Matching a required elastic constant C33 within crystals of space group P4/mmm

The task in this entry is to find, among 9 crystals of space group P4/mmm, one whose elastic constant C33 is 242 GPa within 8 GPa. Each candidate is calculated separately with PET-OMat-S in UPET 0.3.1. The volume per atom of each candidate is known from earlier calculations and is listed below.

```
candidate  volume per atom (Å³)
Al3Cu2Ag                 14.498
Cd4Te2SeS                25.769
TiTa2Ru3                 15.504
Cu2PbPN                  16.419
Al4Ni5Cu                 11.846
TiInN2                   11.473
ZnAl6Hg                  17.494
Ir2SiGe                  14.451
VMn5Co4                  11.758
```

For crystals of space group P4/mmm, earlier results show that a lower elastic constant C33 mostly comes with a larger volume per atom. This guides my choice among the candidates.

1. Al3Cu2Ag comes first and gives 111 GPa.
2. The value falls short of the target. Next comes TiInN2, with a smaller volume per atom of 11.473 Å³, and it gives 247 GPa.

This is the crystal I was looking for.